Which biaxial strain in the (001) plane gives TiO2 (I4_1/amd) a birefringence of -0.1257, within 0.0020? Runs with PBEsol+D3(BJ) in the unnamed plane-wave code are used to find it. Runs are available only at -2, -1, 0, +1 and +2 %.

The search starts at 0 %. The result is -0.1192. The value is above the target. The direction is not yet known. A second run at -2 % gives -0.1320. A straight line through the last two runs reaches the target at about -1.0 %. The nearest available setting is -1 %. It gives -0.1256. This is within the tolerance of the target, so the search stops.

The runs are summarized in the table below. They appear in the order in which they were carried out.

<table>
<tr><th>strain (%)</th><th>birefringence, extraordinary less ordinary index</th></tr>
<tr><td>0</td><td>-0.1192</td></tr>
<tr><td>-2</td><td>-0.1320</td></tr>
<tr><td>-1</td><td>-0.1256</td></tr>
</table>